Matching a target transverse speed of sound across crystals of space group Cm

Which of 14 crystals of space group Cm has a transverse speed of sound of 2.558 km/s, within 0.090 km/s? We calculate the transverse speed of sound one candidate at a time with PET-OMat-S in UPET 0.3.1.

We start from the mean nearest-neighbour distance of each candidate, which earlier calculations provide. These values appear in the table below.

```
candidate   mean nearest-neighbour distance (Å)
Ge3C                                       2.07
Al6PN5                                     1.94
AlIn2As2P                                  2.49
Ga4Bi2AsP                                  2.52
Sc2Sn2Se5                                  2.73
Pt3IrSi4                                   2.42
Al4SbAsP2                                  2.43
W5Mo3N8                                    2.18
ZrHf5CN5                                   2.25
Si7C5                                      1.78
Ga2In2Te5S                                 2.63
Al2InB3As6                                 2.21
Nb5TeSeS2                                  2.59
Hf2Ta3CN4                                  2.19
```

Earlier results for crystals of space group Cm suggest a rule of thumb. If the mean nearest-neighbour distance is larger, the transverse speed of sound is mostly lower, and this steers the search.

1. Our first calculation, for Ga2In2Te5S, yields 1.582 km/s.
2. Too low, so we pick Pt3IrSi4, with a smaller mean nearest-neighbour distance of 2.42 Å, and get 2.574 km/s.

This crystal meets the target of 2.558 km/s, so the search ends after two runs.